Finding the biaxial strain in the (0001) plane that sets the minimum direct gap of KScO2 (R-3m)

We ask at which biaxial strain in the (0001) plane the minimum direct gap of KScO2 (R-3m) reaches 4.125 eV, within 0.007 eV. PBE calculations in VASP answer this. Calculations are available only at -1.6, -0.8, 0, +0.8 and +1.6 %.

Run one uses +1.6 % and gives 4.024 eV. The search began at an end of the available settings. That result falls short of the target. The next candidate is +0.8 %, on the only side left. It yields 4.066 eV.

Drawing a straight line through the last two results points to about -0.32 %. At the nearest setting, 0 %, the result is 4.105 eV. The change was in the right direction but too small. We go further, to -0.8 %, and obtain 4.138 eV. Results for -0.8 % and 0 % enclose the target of 4.125 eV. These settings are neighbours, and both miss the tolerance. The best result is 4.138 eV, for -0.8 %. Interpolating linearly gives an estimate of about -0.48 %.